The task is to find a crystal with a formation energy of -0.31 eV/atom among 9 crystals that contain titanium. A result within 0.06 eV/atom counts. We run PET-MAD-S 1.6 in UPET 0.3.1, one candidate at a time. Earlier calculations give the volume per atom of each candidate. They are listed below.

| candidate | volume per atom (Å³) |
|---|---|
| Hf2TiN3 (Immm) | 11.0 |
| Hf2Ti3SiCN3 (Imm2) | 12.8 |
| HfTiCN (Cm) | 11.0 |
| TiSi4C5 (R3m) | 10.9 |
| TiTaNbN3 (Imm2) | 10.3 |
| Ti2Mo (P-3m1) | 16.4 |
| TiRu3 (Immm) | 14.1 |
| Hf2TiTaN4 (I-4m2) | 10.9 |
| TiTa2MoSi8 (Pmm2) | 14.2 |

For crystals that contain titanium, past results show a trend. When the volume per atom is larger, the formation energy is mostly higher as well. We let this guide the search. First up: HfTiCN. We get a formation energy of -1.56 eV/atom. With the result below the target, the search moved to TiTa2MoSi8, whose volume per atom is larger at 14.2 Å³, and obtained -0.33 eV/atom. That is our crystal. In total we made two runs.